At which strain along [0001] under uniaxial stress does the minimum optical phonon frequency of BiSb (R3m) reach 89.2 cm⁻¹? We allow a tolerance of 0.5 cm⁻¹ and find the answer with LDA calculations in VASP. Only the following settings are open to us for calculations: 0, +1.5, +3 and +4.5 %. Any answer must come from one of these.

To start, we run the calculation at +3 %. It gives 93.1 cm⁻¹. This is too high. From one run alone we cannot tell which way to move, so a second run is made at +4.5 %. It gives 95.0 cm⁻¹. If we draw a straight line through the last two results, it meets the target at roughly -0.1 %. We take the closest available setting, 0 %, and get 84.2 cm⁻¹. A linear estimate from the last two runs puts the target at about +2.1 %. The nearest setting we can use is +1.5 %, which gives 89.2 cm⁻¹. The result at +1.5 % is 89.2 cm⁻¹, and this is close enough to 89.2 cm⁻¹. In total we needed four runs.